The question is at which strain along a shortest lattice vector under uniaxial stress the band gap of WMoSe4 (single layer) reaches 1.60 eV, within 0.01 eV. Calculations with GFN1-xTB in tblite 0.8.0 answer it. Runs are available only at the following settings: 0, +0.8, +1.6 and +2.4 %.

Starting at 0 % gives a value of 1.64 eV. The opening run used the extreme setting at one end. Its value lay above the target. The remaining candidates all lie on one side of it. Of these, +0.8 % comes next. It yields 1.60 eV. This lies within the tolerance, and the search ends.